Reaching a target density in ZnCd2SeS2 (Imm2) through the biaxial strain in the (010) plane

The question is at which biaxial strain in the (010) plane the density of ZnCd2SeS2 (Imm2) reaches 5.128 g/cm³, within 0.006 g/cm³. I answered it with PBEsol calculations in GPAW. Calculations can only be done at -2.4, -1.6, -0.8 and 0 %.

At 0 %, the first calculation gives 5.044 g/cm³. So far the value is too low. The next setting follows from the fact that stretching a crystal usually lowers its density, which points to -1.6 %. Its result is 5.129 g/cm³. The value is acceptably close to 5.128 g/cm³, so no further runs are needed.